There are 11 crystals of space group P-43m to choose from, and the goal is a volume per atom of 15.032 Å³ within 0.700 Å³. Candidates are calculated in turn with PET-OMat-S+D3(BJ) in UPET 0.3.1. The table below gives the known mean atomic mass of each candidate.

| candidate | mean atomic mass (u) |
|---|---|
| GaAl3N4 | 26 |
| Cd4Se3S | 90 |
| In4BiP3 | 95 |
| Mg3CdTe4 | 87 |
| HfBr4 | 100 |
| Zn4TeSe3 | 78 |
| ZnCd3O4 | 58 |
| Mg3HgSe4 | 74 |
| Mg3ZnTe4 | 81 |
| In4SbP3 | 84 |
| Mg4Se3S | 46 |

Among crystals of space group P-43m, a higher mean atomic mass has mostly gone with a larger volume per atom in earlier results, so the next candidate is chosen accordingly.

First up is Cd4Se3S. Its volume per atom comes out at 27.789 Å³. The last result lies above the target. Going to a lower mean atomic mass, the choice is ZnCd3O4 with 58 u, giving 15.403 Å³. That result is within the tolerance of the target, so this is the crystal the search was after.